Task: find the share of Lu replaced by Zr at which the lattice parameter c of LuB2 (P6/mmm) reached 3.601 Å, within 0.007 Å. Calculations were run with PBEsol in VASP. The runs were limited to 0, 33.3, 66.7 and 100 %. No other settings were possible.

The series began at 0 %, with a result of 3.657 Å. The first run had used a setting at one end of the range, and its result was too high. Only settings on one side were left, so 33.3 % came next. It gave 3.603 Å. That met the target within the tolerance. The search was closed after two runs.